On the biaxial strain in the (0001) plane required for a prescribed density of Cr2O3 (R-3c)

Using VASP at the PBEsol level, we search for the biaxial strain in the (0001) plane at which the density of Cr2O3 (R-3c) equals 5.473 g/cm³ within 0.008 g/cm³. Runs could be performed exclusively at -3, -2, -1 and 0 %, and no intermediate settings were considered.

The first run, at 0 %, gives 5.417 g/cm³. The value obtained so far is too low. Since stretching a crystal usually lowers its density, the next run used −1 %, which gave 5.468 g/cm³. This value lies within the tolerance, and the search therefore ends after two runs.